Volume per atom of Si7C (Amm2) as a function of strain along [010] under uniaxial stress

Calculations with PBEsol in VASP 6.6.1 are used to find the strain along [010] under uniaxial stress at which Si7C (Amm2) attains a volume per atom of 17.38 Å³, to within 0.01 Å³. Runs can be carried out at -1, -0.5, 0, +0.5 and +1 %, and at no other setting.

Starting at 0 %, the calculation returns 17.30 Å³. The value obtained so far is too low. Since stretching a crystal usually gives it more volume, the next run uses +0.5 %, which gives 17.34 Å³.

A straight line through the last two runs reaches the target at about +1.00 %. The nearest available setting is +1 %, which gives 17.38 Å³. The result therefore matches the target of 17.38 Å³ within the tolerance, and no further runs are needed.